The question was at which thickness of a film with (100) faces the mean nearest-neighbour distance of ZrHfN2 (Pmmn) would come to 2.1564 Å, with a tolerance of 0.0040 Å. Calculations with PET-OMAD-S in UPET 0.3.1 were used to answer it. Runs were limited to 4.7, 6.3, 7.9 and 9.4 Å, and the answer was sought among these settings only.

We started at 7.9 Å, which gave 2.1409 Å.

Because the value was too low and one run could not tell the direction, the next run was placed at 4.7 Å. It gave 2.0859 Å.

The last step went the wrong way, so the next run was made on the other side, at 9.4 Å. It gave 2.1583 Å.

This was close enough to the target, and we stopped the search at that point.